Suppose we need a crystal with a density of states near the Fermi level of 0.34 states/eV per atom, within 0.01 states/eV per atom, from a set of 13 crystals that contain nitrogen. Calculations with BLYP in Quantum ESPRESSO are done for one candidate after another. All structures were first relaxed with r2SCAN and then used as they were.

We already know the mean atomic mass of every candidate, as the table below shows.

```
candidate  structure  mean atomic mass (u)
Pb2IN           R-3m                   139
Ta2W3C2N3       Amm2                    98
TiMo3N2         Imm2                    61
Ti2NbN3         Immm                    38
ZrN        rock salt                    53
Ga4Sb2PN         R3m                    71
ZrHf4N5       I4/mmm                    88
TiW3N2          Imm2                   105
TaNb4N5         C2/m                    62
Pb2BrN          R-3m                   127
Ta6CN2          P312                   125
Hf4NbN5       I4/mmm                    88
Ti2N          rutile                    37
```

Earlier results help here. Among crystals that contain nitrogen, those whose mean atomic mass is higher mostly have a density of states near the Fermi level that is lower, and this guides the choice.

The first candidate is Pb2IN, and its density of states near the Fermi level comes out as 0.11 states/eV per atom. This is too low, so we turn to a crystal with a lower mean atomic mass: Ga4Sb2PN, with 71 u. It gives 0.15 states/eV per atom. Since the result is too low, we move to Ti2N, whose mean atomic mass of 37 u is lower. Its result is 0.50 states/eV per atom. Joining the two most recent results by a straight line, the target should lie at a mean atomic mass of roughly 53 u. We therefore try ZrN (53 u) and obtain 0.34 states/eV per atom. This is the crystal we wanted, and the search ended after four runs.